**Among crystals that contain hydrogen, a crystal with the wanted band gap**

Among 10 crystals that contain hydrogen, we look for one whose band gap comes to 5.682 eV, with a tolerance of 0.300 eV. We compute the band gap candidate by candidate, using HSE06@PBE in GPAW 26.7.0. For the geometry, we rely on a prior relaxation with rev-vdW-DF2. The table below lists the known mean atomic mass of each candidate.

```
candidate            mean atomic mass (u)
Si3H (P-3m1)                         21.3
SiH5CBrN2Cl2 (Pmm2)                  18.7
HCl (Cmc2_1)                         18.2
CdH2O2 (P-3m1)                       29.3
Cd3H4O5 (P-3m1)                      35.1
Sn2H2O (C2/m)                        51.1
LiH2NO3 (P2_1/c)                     10.1
Sn2H2Se (C2/m)                       63.7
HF (Cmc2_1)                          10.0
HI (Cmc2_1)                          64.0
```

For crystals that contain hydrogen, earlier results link a higher mean atomic mass to a smaller band gap in most cases, and this guides the choice.

The first candidate is Si3H, and its band gap is 1.491 eV. Since the last value is too low, the next candidate is HF, with a lower mean atomic mass of 10.0 u. We obtain 10.273 eV. From a linear estimate based on the last two results, we expect the target near a mean atomic mass of 15.9 u. The nearest remaining candidate is HCl, at 18.2 u, which yields 7.245 eV. Drawing a straight line through the last two points, we find the target at a mean atomic mass of roughly 22.4 u. We choose SiH5CBrN2Cl2, whose mean atomic mass of 18.7 u lies closest, and obtain 1.915 eV. The search toward the target of 5.682 eV ends without a match. Based on the results and the rule I follow, the mean atomic mass should lie between 18.2 u and 18.7 u, but none of the candidates I have not yet tried falls there. The closest value belongs to HCl: 7.245 eV.